Selection of a crystal of prescribed energy of the first bright exciton from crystals that contain fluorine

Sequential HSE06+BSE calculations in VASP are used to identify, among 14 crystals that contain fluorine, a crystal with an energy of the first bright exciton of 4.85 eV within 0.10 eV. Input structures were relaxed with r2SCAN in a separate step. Known values of mean atomic mass for all candidates are as follows.

<table>
<tr><th>candidate</th><th>structure</th><th>mean atomic mass (u)</th></tr>
<tr><td>ZrZnF6</td><td>R-3</td><td>33.8</td></tr>
<tr><td>TiZnF6</td><td>R-3</td><td>28.4</td></tr>
<tr><td>Ca3PbF8</td><td>Pm-3m</td><td>40.0</td></tr>
<tr><td>Ba2CuO2F</td><td>R-3m</td><td>64.9</td></tr>
<tr><td>HfZnF6</td><td>R-3</td><td>44.7</td></tr>
<tr><td>CaPbF4</td><td>P4/mmm</td><td>53.9</td></tr>
<tr><td>BaF2</td><td>P-62m</td><td>58.4</td></tr>
<tr><td>CaF2</td><td>P-62m</td><td>26.0</td></tr>
<tr><td>CaF2</td><td>fluorite</td><td>26.0</td></tr>
<tr><td>Ca4ClF7</td><td>Pm</td><td>27.4</td></tr>
<tr><td>ZnTlF3</td><td>cubic perovskite</td><td>65.4</td></tr>
<tr><td>RbZnF3</td><td>cubic perovskite</td><td>41.6</td></tr>
<tr><td>CaPb3F8</td><td>Pm-3m</td><td>67.8</td></tr>
<tr><td>Ca4Cl5F3</td><td>Pm</td><td>32.9</td></tr>
</table>

Among crystals that contain fluorine, previous calculations indicate that those with a higher mean atomic mass mostly have a lower energy of the first bright exciton, which is used to select the next candidate.

The first candidate, CaF2 (fluorite), gives an energy of the first bright exciton of 8.29 eV. This is above the target, so the next candidate has a higher mean atomic mass: BaF2, with a mean atomic mass of 58.4 u. It gives 7.26 eV. Since the result is too high, the next candidate has a higher mean atomic mass. CaPb3F8, with 67.8 u, gives 4.79 eV. This crystal meets the criterion. The search ends after three runs.